Screening crystals of space group Cmmm that contain oxygen by density

I wanted to find, among 8 crystals of space group Cmmm that contain oxygen, one with a density of 6.07 g/cm³ give or take 0.10 g/cm³. Each candidate was calculated in turn with LDA in the unnamed code. These are the candidates and their mean atomic mass, which I already had.

```
candidate  mean atomic mass (u)
NbAsO4                       39
HfWO4                        71
SnSiO4                       35
TiVO4                        27
NbPO4                        31
TaVO4                        49
BaSrHf2O6                    68
NbSbO4                       46
```

In earlier results for crystals of space group Cmmm that contain oxygen, the ones with a higher mean atomic mass mostly had a higher density, which is what I used here.

For HfWO4, my first candidate, the density is 10.18 g/cm³. With the value too high, the next candidate is NbPO4, with a lower mean atomic mass (31 u). It yields 5.63 g/cm³. A straight line through the last two results puts the target at a mean atomic mass of about 35 u. Of the candidates left, SnSiO4 comes nearest with 35 u, and it gives 6.03 g/cm³. This crystal is the one I was searching for.